Finding the pressure that gives Al3GaO6 (R3) the wanted minimum optical phonon frequency

The question for Al3GaO6 (R3) is at which pressure its minimum optical phonon frequency reaches 224.93 cm⁻¹, within 0.80 cm⁻¹. I am answering it with PBEsol calculations in VASP. Runs are possible only at 0, 4, 8 and 12 GPa, so the answer has to come from these settings.

I started at 12 GPa, which gives 229.67 cm⁻¹. Since the first value, taken at one end of the available settings, was too high, the remaining candidates all lie on a single side. Next comes 8 GPa, and it gives 224.64 cm⁻¹. That is close enough to the target of 224.93 cm⁻¹, and the search ends here. From interpolation between the runs, I put the exact point for 224.93 cm⁻¹ at about 8.23 GPa.